This section describes a search for the pressure that brings the elastic constant C12 of GeO2 (rutile) to 196 GPa, within 2 GPa. All runs use PBEsol in Quantum ESPRESSO 7.5. The set of admissible settings is restricted to 0, 1.5, 3 and 6 GPa.

At 1.5 GPa, the starting point, the calculation returns 184 GPa. The value falls short of the target, but one run alone does not indicate the direction of change. A second calculation at 0 GPa gives 172 GPa. On a linear estimate from the last two runs, the target lies near 3.0 GPa. The closest setting available is 3 GPa, and the result there is 196 GPa. As this lies within the tolerance, the search terminates here.